There are 11 crystals that contain hafnium to choose from, and the one wanted has a linear thermal expansion coefficient at 300 K of 5.33 ×10⁻⁶/K, to within 0.30 ×10⁻⁶/K. Its linear thermal expansion coefficient at 300 K is found by calculations with PBEsol in Quantum ESPRESSO 7.5, done for one candidate after another. From previous calculations, the formation energy is known for all of the candidates. These values are collected in the table.

```
candidate           formation energy (eV/atom)
HfInAg2 (Heusler)                      -0.1037
HfGeO4 (I4_1md)                        -2.6005
HfGeO4 (I4_1/a)                        -2.7271
ZrHfGe2 (P4/mmm)                       -0.7329
ScHf3N4 (Pm-3m)                        -2.0457
HfAlAu2 (Heusler)                      -0.5452
HfInCu2 (Heusler)                      -0.2154
HfB (rock salt)                        -0.4247
HfZn3 (Cu3Au type)                     -0.2015
HfAl3 (Cu3Au type)                     -0.3838
HfTi2N3 (I4/mmm)                       -1.9343
```

For crystals that contain hafnium, previous calculations suggest that a higher formation energy usually goes together with a larger linear thermal expansion coefficient at 300 K. The search made use of this trend. For the first candidate, HfTi2N3, the calculated linear thermal expansion coefficient at 300 K is 6.33 ×10⁻⁶/K. Since the result is above the target, a crystal with a lower formation energy is chosen next. This is HfGeO4 (I4_1md), whose formation energy is -2.6005 eV/atom, and it gives 4.39 ×10⁻⁶/K. A linear estimate points to a formation energy of about -2.2777 eV/atom. Among the remaining crystals, ScHf3N4 is closest (-2.0457 eV/atom). For it, 5.94 ×10⁻⁶/K is found. Taking the results so far together with the rule that guided the search, the crystal we were looking for should have a formation energy between -2.6005 eV/atom and -2.0457 eV/atom. None of the remaining candidates falls in that range, so the search ends here without a match. The closest result was that of ScHf3N4, at 5.94 ×10⁻⁶/K.